For Zr (hcp), the question is which pressure gives a Fermi velocity of 3.39 ×10⁵ m/s, to within 0.01 ×10⁵ m/s. It is answered with PBE calculations in CP2K. Runs can be performed only at 0, 1.5, 3 and 4.5 GPa.

The search starts at 0 GPa, which gives 3.31 ×10⁵ m/s.

Because the opening run sat at an extreme of the range and fell short, the search can move in one direction only. 3 GPa is next and yields 3.39 ×10⁵ m/s.

That is close enough to 3.39 ×10⁵ m/s, and the search finishes here.